# Target band gap for Si (diamond) and the biaxial strain in the (110) plane that gets there

Aim: find the biaxial strain in the (110) plane at which Si (diamond) has a band gap of 0.93 eV, within 0.01 eV. The runs use G0W0@PBE in ABINIT 10.8.3. These runs used structures relaxed previously with PBEsol. Worth bearing in mind that runs are limited to 0, +0.75, +1.5 and +2.25 %.

First run at 0 %: 1.10 eV.

Value too high on the first run, at the limit of the range. With only one side left to try, +1.5 % is the obvious next step. It returns 0.98 eV.

The last two runs, joined by a straight line, point to roughly +2.12 %. Running at +2.25 %, the nearest available, gives 0.93 eV.

That is near enough to 0.93 eV. Search finished after three runs.